At which number of layers does the band gap of BN (R3m) come to 4.062 eV, within 0.040 eV? This is determined with LDA in GPAW 26.7.0. No settings other than 1, 2, 3 and 4 layers were considered in the runs.

Starting at 4 layers, a value of 3.907 eV is obtained. The first run was made at the extreme setting and gave a value that is too low, so only settings on one side remain. The next run, at 2 layers, gives 4.330 eV.

Since the target is bracketed by the runs at 2 layers and 4 layers, the next run is made at 3 layers, between the two. It yields 4.082 eV. This result lies within the tolerance, so no further runs are made.

All runs described above are listed below in the order in which they were made.

| layers | band gap (eV) |
|---|---|
| 4 | 3.907 |
| 2 | 4.330 |
| 3 | 4.082 |